For PbS (CsCl type), the pressure is sought that gives a density of 8.67 g/cm³, with a tolerance of 0.04 g/cm³. All runs use r2SCAN in VASP. No setting other than 0, 1.5, 3 and 6 GPa can be used in the runs.

Starting at 0 GPa, the calculation yields 8.26 g/cm³. The current result is too low. It is known that pressure raises the density, so the search moves to 3 GPa, where the value is 8.64 g/cm³. The value is within the tolerance, which ends the search after two runs.